For SiC (wurtzite), I searched for the biaxial strain in the (0001) plane that sets its density to 3.012 g/cm³, within 0.008 g/cm³, using PBE in Quantum ESPRESSO. The settings available to me were limited to 0, +1, +2 and +3 %.

At 0 %, the result is 3.174 g/cm³. So far the value was too high. It is well established that stretching a crystal usually lowers its density, so the next setting to try was +1 %, and it gave 3.117 g/cm³. The linear estimate from the last two runs is about +2.8 %. The nearest setting I can use is +3 %, which gives 3.007 g/cm³. Since this is within the tolerance, there was no need for another run.

For completeness, here are all the runs described above, in the order I made them.

| strain (%) | density (g/cm³) |
|---|---|
| 0 | 3.174 |
| 1 | 3.117 |
| 3 | 3.007 |